Target band gap within crystals that contain oxygen

Task: among 10 crystals that contain oxygen, find one with a band gap of 1.1 eV to within 0.2 eV. Candidates are calculated one after another with RPBE+D3 in GPAW. Structures come from an earlier relaxation with PBEsol. The candidates with their known mean atomic mass:

```json
[
  {"candidate": "CdCuO2 (P3m1)", "mean atomic mass (u)": 52.0},
  {"candidate": "InCuTeO (Pmm2)", "mean atomic mass (u)": 80.5},
  {"candidate": "Mg3Zn2HgO6 (C2)", "mean atomic mass (u)": 41.7},
  {"candidate": "Si2GeSnO8 (Cmm2)", "mean atomic mass (u)": 31.3},
  {"candidate": "Al2O3 (R-3c)", "mean atomic mass (u)": 20.4},
  {"candidate": "SiGeO4 (C2)", "mean atomic mass (u)": 27.5},
  {"candidate": "Si3GeO8 (C2/m)", "mean atomic mass (u)": 23.7},
  {"candidate": "Ba3TeO2 (I4/mmm)", "mean atomic mass (u)": 95.3},
  {"candidate": "SrAl2PbO6 (P4/mmm)", "mean atomic mass (u)": 44.5},
  {"candidate": "InAg7O4 (C2/m)", "mean atomic mass (u)": 77.8}
]
```

Among crystals that contain oxygen, a higher mean atomic mass mostly goes with a smaller band gap in earlier results. We use that to guide the choice.

Starting with Si2GeSnO8: 2.5 eV. Too high, so we chose SrAl2PbO6, with a higher mean atomic mass of 44.5 u. It gives 0.0 eV. Linear estimate: a mean atomic mass of about 38.7 u. The nearest remaining candidate is Mg3Zn2HgO6 at 41.7 u, which gives 1.1 eV. That matches 1.1 eV within the tolerance, so this is our crystal.